Search over the pressure for a specified density in CaZrPd4Bi2 (R-3m)

For CaZrPd4Bi2 (R-3m), we look for the pressure giving a density of 10.527 g/cm³, accepting results within 0.040 g/cm³. The calculations use PBEsol in VASP. The workflow supports runs at the following settings only: 0, 2, 4 and 8 GPa.

A first calculation at 4 GPa returns 10.706 g/cm³.

Because pressure raises the density and the current value is too high, the workflow selects 2 GPa as the next setting. It returns 10.505 g/cm³.

As this falls within the tolerance, the search is complete after two runs.